At which strain along [0001] under uniaxial stress does the mean nearest-neighbour distance of Al2PN (R3m) reach 2.0335 Å, within 0.0008 Å? Calculations with PBE in VASP answer this. The calculations are limited to -2.25, -1.5, -0.75 and 0 %.

First result: 2.0400 Å, at 0 %. The current value is too high. Stretching a crystal usually moves its atoms apart, so −1.5 % is the next choice, and it gives 2.0317 Å. With the target between the values at −1.5 % and 0 %, a run at −0.75 % follows, giving 2.0357 Å. Between the neighbouring settings −1.5 % and −0.75 % the result passes 2.0335 Å, but neither lies within tolerance. The best available is −1.5 %, giving 2.0317 Å. A linear estimate places the target at about −1.16 %.